# The volume per atom of W3MoSi7Ge (Cm) as a function of biaxial strain in the (001) plane: locating the target

We want the biaxial strain in the (001) plane at which the volume per atom of W3MoSi7Ge (Cm) comes to 13.77 Å³, give or take 0.04 Å³, and we are finding it with PBEsol in VASP. The available settings are -1.2, 0, +1.2 and +2.4 %, and nothing in between can be run.

Starting from −1.2 %, we get 13.31 Å³.

So far the result is too low. Since stretching a crystal usually gives it more volume, we moved to +1.2 % next, and that gave 13.80 Å³.

With that inside the tolerance, we can stop. The search used two runs altogether.

For exactly 13.77 Å³, interpolation between the runs gives a setting of about +1.05 %.